I wanted to find the share of Sn replaced by Hf at which the lattice parameter c of SnC (wurtzite) reaches 5.68 Å, within 0.07 Å, using PBEsol calculations in CP2K. Only the settings 0, 16.7, 50, 83.3 and 100 % are open to me for calculations.

The first run, at 0 %, gave 5.90 Å.

Because the first result was too high at the extreme setting, only one side of the range is left to search. I took 50 % next and obtained 5.63 Å.

The result lies within the tolerance of the target, so no further runs are needed.

By interpolation between the runs, the value would equal 5.68 Å at about 40.7 %.